**The maximum lasting d-shell moment of crystals that contain iron: locating a target value**

Which of the 11 crystals that contain iron has a maximum lasting d-shell moment of 2.242 μB? A result within 0.070 μB is accepted, and the maximum lasting d-shell moment is obtained for each candidate separately from PBEsol+DMFT calculations in w2dynamics. The geometries were taken from an earlier relaxation carried out with PBEsol. DMFT describes the paramagnet at 600 K.

Earlier calculations provide the maximum instantaneous d-shell moment for every candidate, as given in the following table.

| candidate | max. instantaneous moment of a d shell (μB) |
|---|---|
| FeIr7 (Fm-3m) | 2.23 |
| MnFe (CsCl type) | 2.68 |
| FeS (NiAs type) | 1.72 |
| FePt3 (P4/mmm) | 3.02 |
| Cr5Fe (Cmmm) | 2.00 |
| GaFe6Ge2 (P-62m) | 2.15 |
| Fe3Co2 (I4/mmm) | 2.59 |
| Ti2MnAl2FeNi2 (P-4m2) | 1.79 |
| FeCo2Ni (P4/mmm) | 2.49 |
| Ga2Fe4Co (R-3m) | 2.38 |
| FeRu7 (Fm-3m) | 2.12 |

For crystals that contain iron, earlier results indicate that the maximum lasting d-shell moment is mostly larger where the maximum instantaneous d-shell moment is larger. This trend is used in choosing the next candidate.

Cr5Fe is calculated first. The result is 1.106 μB. As the result is too low, Fe3Co2 is taken next, its maximum instantaneous d-shell moment of 2.59 μB being larger. The calculation gives 2.270 μB. The target of 2.242 μB is met by Fe3Co2, for which 2.270 μB is obtained. In all, two runs were needed.